In this exercise, we look for the biaxial strain in the (0001) plane at which ZrSe2 (CdI2 type) has a density of 5.692 g/cm³, to within 0.010 g/cm³. The calculations use LDA in Quantum ESPRESSO 7.5. The settings you can choose from are -1, 0, +1 and +2 %, and nothing in between can be run.

The calculation at 0 % comes out at 5.880 g/cm³.
So far the value is too high. Since stretching a crystal usually lowers its density, the next run uses +1 %, which gives 5.786 g/cm³.
A straight line through the last two runs reaches the target at about +2.0 %. The nearest available setting is +2 %, which gives 5.695 g/cm³.
That is close enough: +2 % gives 5.695 g/cm³, within the tolerance. The search is finished after three runs.

The table gives the complete set of runs described above, from first to last.

| strain (%) | density (g/cm³) |
|---|---|
| 0 | 5.880 |
| 1 | 5.786 |
| 2 | 5.695 |